Of 11 crystals that contain tungsten, one was sought with a Debye temperature of 340.7 K, within 20.0 K. The Debye temperature was calculated candidate by candidate, using PBEsol in VASP 6.6.1.

The mean nearest-neighbour distance of each candidate was already known from earlier calculations:

\begin{tabular}{lrr}
\hline
candidate & structure & mean nearest-neighbour distance (Å) \\
\hline
WTeO6 & P4/mmm & 1.8968 \\
Nb2W3 & R-3m & 2.7441 \\
Ni8WMo & P4/m & 2.5013 \\
WPN & P3m1 & 1.8363 \\
WGe3O8 & Immm & 1.9247 \\
BaWO4 & I4\_1/a & 1.9483 \\
Au7W & Fm-3m & 2.8768 \\
Ti3Cu2W & P4/mmm & 2.6507 \\
WMoC & R3m & 2.1093 \\
WSiGe & P4/mmm & 2.6276 \\
NbAlWC & P-6m2 & 2.2987 \\
\hline
\end{tabular}

Previous results for crystals that contain tungsten had shown that the Debye temperature was mostly lower where the mean nearest-neighbour distance was larger. This was used to pick candidates.

1. The search began with Au7W. Result: 139.7 K.
2. Since the value was too low, the next candidate needed a smaller mean nearest-neighbour distance. NbAlWC, at 2.2987 Å, was run and gave 509.2 K.
3. A straight line through the last two results put the target at a mean nearest-neighbour distance of about 2.5623 Å. Of those left, Ni8WMo came nearest (2.5013 Å) and gave 454.4 K.
4. Too high, so a crystal with a larger mean nearest-neighbour distance was taken next: Ti3Cu2W (mean nearest-neighbour distance 2.6507 Å). It gave 331.9 K.

The value fell within the tolerance, so the search ended with this crystal.